At which biaxial strain in its plane does the band gap of MoBr2O2 (single layer) reach 1.65 eV, within 0.01 eV? We answer this with PBE calculations in GPAW 26.7.0. Runs can be carried out at -0.5, 0, +0.5 and +1 % but not in between or beyond these settings.

At 0 %, the starting point, the result is 1.49 eV. The value is below the target. One run alone cannot tell us the direction, so we try +0.5 % next and obtain 1.57 eV.

A linear estimate from the last two results puts the target near +1.00 %. We therefore run at +1 %, the closest available setting, and obtain 1.64 eV. That is within the tolerance, so the search stops here.